The target is a lattice parameter a of 5.4128 Å, with a tolerance of 0.0200 Å, and the candidates are 13 crystals of space group R3c that contain oxygen. Their lattice parameter a is calculated one by one with PET-OMAD-S in UPET 0.3.1.

Each candidate's mean atomic mass is known from the outset and is listed below.

```json
[
  {"candidate": "LiTaO3", "mean atomic mass (u)": 47.18},
  {"candidate": "RuBiO3", "mean atomic mass (u)": 71.61},
  {"candidate": "ScAlO3", "mean atomic mass (u)": 23.99},
  {"candidate": "NaNbO3", "mean atomic mass (u)": 32.78},
  {"candidate": "ScGaO3", "mean atomic mass (u)": 32.54},
  {"candidate": "AlInO3", "mean atomic mass (u)": 37.96},
  {"candidate": "GaBiO3", "mean atomic mass (u)": 65.34},
  {"candidate": "LiOsO3", "mean atomic mass (u)": 49.03},
  {"candidate": "AlBiO3", "mean atomic mass (u)": 56.79},
  {"candidate": "LiNbO3", "mean atomic mass (u)": 29.57},
  {"candidate": "NiBiO3", "mean atomic mass (u)": 63.13},
  {"candidate": "ZnSnO3", "mean atomic mass (u)": 46.42},
  {"candidate": "ScInO3", "mean atomic mass (u)": 41.55}
]
```

Earlier results suggest a useful rule for crystals of space group R3c that contain oxygen: where the mean atomic mass is higher, the lattice parameter a is mostly larger as well. The search followed this rule in choosing candidates.

1. Starting with LiTaO3, the calculated lattice parameter a is 5.1372 Å.
2. This is too low, so a crystal with a higher mean atomic mass is tried next: GaBiO3, whose mean atomic mass is 65.34 u. It gives 5.5221 Å.
3. A linear estimate from the two most recent results places the target near a mean atomic mass of 60.18 u. Among the crystals left, NiBiO3, with 63.13 u, is closest and yields 5.4182 Å.

This crystal is therefore the one that was sought, found after three runs.